## Finding the pressure that gives In7Cu2Ag2Au (P2) the wanted lattice parameter b

Task: find the pressure at which the lattice parameter b of In7Cu2Ag2Au (P2) reaches 9.46 Å, within 0.01 Å. Each trial is an r2SCAN calculation in VASP. Keep in mind that calculations are possible at 0, 2, 4 and 6 GPa only.

At 0 GPa, the first run gives 9.61 Å.

So far the result is too high, and it is known that pressure usually shortens the lattice parameters. The search therefore continues with 2 GPa and obtains 9.53 Å.

Taking a straight line through the last two points, the target falls at about 3.7 GPa. Running at the nearest setting, 4 GPa, gives 9.46 Å.

That is close enough to 9.46 Å to lie within the tolerance, so the search stops after three runs.